For FeSe2 (Pnnm), the question is which biaxial strain in the (010) plane brings the volume per atom to 16.079 Å³ within 0.040 Å³. Calculations with WC in SIESTA 5.4.2 were used to find out. Only a fixed set of settings was available for the calculations, namely -1, 0, +1 and +2 %, so the answer has to be one of these.

The first run, at +1 %, gives 16.624 Å³. It is known that stretching a crystal usually gives it more volume. As the result up to this point was too high, this pointed towards 0 %, which gave 16.360 Å³. A straight line through the last two runs reaches the target at about -1.1 %. The nearest available setting is -1 %, which gives 16.093 Å³. The result is within the tolerance of the target, so the search finished after three runs.

The runs are set out below in the order they were done.

| strain (%) | volume per atom (Å³) |
|---|---|
| 1 | 16.624 |
| 0 | 16.360 |
| -1 | 16.093 |